I went looking among 12 crystals of space group F-43m for one with a volume per atom of 13.9 Å³ (tolerance 0.2 Å³), running UPET 0.3.1 with PET-OMAD-S on one candidate after another.

Here are the candidates with their mean atomic mass, which I had beforehand:

| candidate | mean atomic mass (u) |
|---|---|
| Li2PtSb | 82.7 |
| K2GaBO4 | 27.8 |
| LiMgCdPd | 62.5 |
| LiTi4CuS8 | 37.0 |
| TiSi5N8 | 21.5 |
| KLaZrTiO6 | 41.3 |
| KSrHfBiO6 | 61.0 |
| WTeS | 114.5 |
| ScZnAlPd | 60.9 |
| Li2PdSb | 60.5 |
| KLaHfNbO6 | 54.5 |
| NbRuMo2 | 96.5 |

Among crystals of space group F-43m, a higher mean atomic mass has mostly gone with a larger volume per atom in earlier results. I let that steer which candidate to try.

1. I started with LiMgCdPd, whose volume per atom came out at 16.5 Å³.
2. The result exceeded the target, and a candidate with a lower mean atomic mass was chosen, KLaZrTiO6 at 41.3 u. This gave 12.9 Å³.
3. Following a straight line through the last two results, the target lies at a mean atomic mass of about 47.2 u. The nearest crystal left is KLaHfNbO6 (54.5 u), and its result was 13.4 Å³.
4. A linear estimate from the two latest results gives a mean atomic mass near 67.7 u. I picked KSrHfBiO6, whose mean atomic mass of 61.0 u is closest, and found 14.0 Å³.

So this is the crystal I was looking for, and I stopped after four runs.